This search looks for a crystal with a minimum direct gap of 1.722 eV, within 0.070 eV, among 8 crystals of space group Imm2 that contain selenium. Each candidate in turn gets a PBE0@PBE calculation in GPAW 26.7.0. All calculations use structures relaxed beforehand with PBEsol. The mean atomic mass of each candidate is already known and appears in the table below.

| candidate | mean atomic mass (u) |
|---|---|
| MgPb2TeSe2 | 120.7 |
| MgZn2Te2Se | 81.5 |
| Mg3Se2S | 43.8 |
| Zn3SeS2 | 56.5 |
| Zn3Se2S | 64.4 |
| Cd5SeS4 | 76.9 |
| MgCd2Se3 | 81.0 |
| In2Se3 | 93.3 |

Earlier results for crystals of space group Imm2 that contain selenium show that those with a higher mean atomic mass mostly have a smaller minimum direct gap. This guides the choice of the next candidate.

A calculation on Cd5SeS4 opens the search and returns 2.521 eV. This is too high, so the next candidate has a higher mean atomic mass: In2Se3, at 93.3 u. It gives 1.742 eV. This crystal is the one the search looks for, so the search ends here.